For InS (single layer), the strain along the line at right angles to a shortest lattice vector under uniaxial stress is sought at which the minimum direct gap equals 1.924 eV to within 0.009 eV. Each run uses PBEsol in Quantum ESPRESSO 7.5. The available settings are limited to -1.5, -0.75, 0, +0.75 and +1.5 %.

The search begins at +1.5 %, with a result of 1.876 eV. The first run sat at the limit of the available settings and fell short of the target. The next run, with 0 %, gives 1.976 eV.

A linear estimate from the last two runs places the target near +0.78 %. The closest setting that can be run is +0.75 %, and it gives 1.927 eV. With this result inside the tolerance, the search is complete after three runs.